## Zn3HgS4 (Pm): solving for the pressure that yields a given volume per atom

Goal of this workflow: a volume per atom of 20.6 Å³ (within 0.1 Å³) for Zn3HgS4 (Pm), reached by adjusting the pressure. Each run is a PBEsol calculation in GPAW. You can choose from 0, 1.5, 3, 4.5 and 6 GPa. Other settings cannot be run.

At 1.5 GPa, the first calculation comes out at 20.2 Å³.

The result so far is too low. Since pressure lowers the volume per atom, the next run moves to 0 GPa, which gives 20.6 Å³.

That is close enough to 20.6 Å³, and the search ends after two runs.